# Data for ZnO (wurtzite): electron affinity against thickness of a film with (10-10) faces

At which thickness of a film with (10-10) faces does the electron affinity of ZnO (wurtzite) reach 4.586 eV, within 0.020 eV? This is determined by calculations with r2SCAN in the unnamed code. No settings other than 5.7, 8.5, 11.4 and 14.2 Å were considered in the calculations.

The first run, at 5.7 Å, gives 4.233 eV. A value that was too low was obtained in the first run, which used one of the two extreme settings. The remaining candidates all lay on one side, and 8.5 Å was taken next. The result was 4.470 eV. The direction of the last step was correct, but the step was too small. A run at 14.2 Å, further in the same direction, gives 4.654 eV. With the target between the values at 8.5 Å and 14.2 Å, 11.4 Å is chosen next, giving 4.583 eV. The deviation from the target is within the tolerance. The search was therefore closed.